I want the biaxial strain in the (001) plane that brings the minimum direct gap of MgZrTa2O8 (Cm) to 3.231 eV, within 0.020 eV, and I find it through PBE calculations in GPAW. The workflow only runs at a fixed set of settings, so I can choose among 0, +1, +2 and +3 % and no other values.

At 0 %, the first calculation yields 3.345 eV. Because the first run, at the end of the range, gave a value that was too high, I could only move in one direction. I chose +2 % and obtained 3.115 eV. From the last two runs, a linear estimate gives roughly +1.0 %. I use +1 %, as close as the settings allow, and get 3.222 eV. With that, the target is met and no further runs are needed.

The table below lists every run described above, in the order I made them.

| strain (%) | minimum direct gap (eV) |
|---|---|
| 0 | 3.345 |
| 2 | 3.115 |
| 1 | 3.222 |